**The band gap of crystals of space group Imm2 that contain oxygen: finding a suitable crystal**

Our task is to find, among 10 crystals of space group Imm2 that contain oxygen, a crystal whose band gap equals 6.6 eV within 0.2 eV. Calculations with HSE06@PBE in GPAW 26.7.0 are carried out for one candidate at a time. The structures on which these results rest had been relaxed with PBEsol beforehand. Each candidate's mean atomic mass is known already, and the table below lists it.

| candidate | mean atomic mass (u) |
|---|---|
| Sr2Ca2Sb2O | 73.6 |
| MgSiO3 | 20.1 |
| CaMg3CdO5 | 30.5 |
| Sr2Ca2Bi2O | 98.5 |
| MgAl2Ga2CdO8 | 32.7 |
| SiGe2SnO8 | 35.0 |
| SiGeSnCO8 | 30.0 |
| MgZn2O3 | 33.8 |
| BaHfAl2O6 | 46.6 |
| Sr2Ca2As2O | 60.2 |

Among crystals of space group Imm2 that contain oxygen, a higher mean atomic mass has mostly gone together with a smaller band gap in earlier results. We use this tendency to choose among the candidates.

The search starts at BaHfAl2O6, whose calculated band gap is 5.7 eV. As the result is too low, we proceed to MgZn2O3, whose mean atomic mass of 33.8 u is lower. The calculation gives 3.3 eV. The rule of thumb fails for MgZn2O3, whose result lies further from the target. Other factors besides the mean atomic mass must play a part. We continue the search. As the result is too low, we proceed to MgSiO3, whose mean atomic mass of 20.1 u is lower. The calculation gives 6.5 eV. The result matches the target of 6.6 eV within the tolerance, so this is the crystal we were looking for.